At which biaxial strain in the (0001) plane does the maximum zone-centre phonon frequency without LO shift of Al2SeS (P-6m2) come to 498.5 cm⁻¹, within 0.7 cm⁻¹? This is determined below with PBE+D3(BJ) in VASP. The settings considered here are restricted to -2.25, -1.5, -0.75 and 0 %.

Starting at 0 %, the calculation gives 483.4 cm⁻¹. The first calculation used the setting at one end of the range and gave a value below the target. The search was accordingly restricted to the remaining side, where -1.5 % yielded 493.2 cm⁻¹. From a straight line through the two most recent results, the target is expected at about -2.31 %. The run is made at -2.25 %, the nearest available setting, and gives 498.2 cm⁻¹. With this value, the target of 498.5 cm⁻¹ is met within the tolerance, so the search was ended after three runs.